The question is which of 10 crystals of four elements has a band gap of 1.166 eV, within 0.100 eV. The band gap is calculated with LDA in Quantum ESPRESSO, one candidate after the other. The structures used here come from an earlier relaxation with PBEsol.

Each candidate's mean atomic mass is already known. It is listed below.

```
candidate   structure  mean atomic mass (u)
ScInCdO4          R3m                    48
TiCdCu2S4       I-42m                    52
LiInMoO4           Cm                    40
La2GaPt2As       Imm2                   135
ZrHf2TiO8        Pmm2                    52
Zn6BeHgS8        P3m1                    54
CuAgPtSn        F-43m                   121
SrCaTi2O6        Imm2                    32
Ba2TaOsO6      P4/mmm                    74
SiGeSn2O8          C2                    39
```

The search relies on a rule for crystals of four elements. From earlier results, those with a higher mean atomic mass mostly show a smaller band gap.

Candidate 1 is SrCaTi2O6, with a result of 2.137 eV. This is too high. So a crystal with a higher mean atomic mass is next: Ba2TaOsO6, with 74 u. It gives 0.000 eV. This is too low. So a crystal with a lower mean atomic mass is next: SiGeSn2O8, with 39 u. It gives 2.553 eV. By a straight line through the last two points, the target lies at a mean atomic mass near 58 u. We pick Zn6BeHgS8, with 54 u. It gives 1.086 eV. The search is complete. This is the crystal it was looking for.